## Searching crystals of space group P-1 that contain nitrogen for a chosen lattice parameter b

The aim is to find, among 8 crystals of space group P-1 that contain nitrogen, one with a lattice parameter b of 8.19 Å, within 0.10 Å. Candidates are calculated one after another with r2SCAN+rVV10 in the unnamed code. The candidates and their known mean atomic masses are as follows.

<table>
<tr><th>candidate</th><th>mean atomic mass (u)</th></tr>
<tr><td>H2C9S2I2N2</td><td>27</td></tr>
<tr><td>H5C5N3O</td><td>9</td></tr>
<tr><td>SiH22C16Br6N2F2</td><td>16</td></tr>
<tr><td>SnH22C16Br6N2F2</td><td>18</td></tr>
<tr><td>PbH22C16Br6N2F2</td><td>20</td></tr>
<tr><td>TeH5C5N3</td><td>17</td></tr>
<tr><td>H5C5SN3</td><td>10</td></tr>
<tr><td>H3C4S2NO</td><td>13</td></tr>
</table>

In crystals of space group P-1 that contain nitrogen, as earlier results show, the lattice parameter b mostly rises with the mean atomic mass: a higher mean atomic mass goes with a larger lattice parameter b. This guides the search.

First comes TeH5C5N3, with a lattice parameter b of 6.60 Å. Since the value is too low, H2C9S2I2N2 is chosen next for its higher mean atomic mass, 27 u. It gives 8.14 Å. That settles it: this is the crystal that was looked for.